Goal: the uniaxial strain along z at which the shortest interatomic distance of BeSe (zinc blende) reaches 2.206 Å, within 0.001 Å. Calculations use PBEsol in the unnamed plane-wave code. The choice is limited to -3, -2.5, -2, -1.5, -1, -0.5, 0, +0.5, +1, +1.5, +2, +2.5 and +3 %. Runs at other settings are not possible.

First setting 0 %. The value comes out as 2.221 Å.

Current value: too high. Since stretching a crystal usually moves its atoms apart, the search moves toward -2.5 %. The run at -2.5 % gives 2.203 Å.

Drawing a straight line through the two latest runs points to about -2.08 %. So the next run is at -2 %, which gives 2.206 Å.

This lies within the tolerance. The search ends.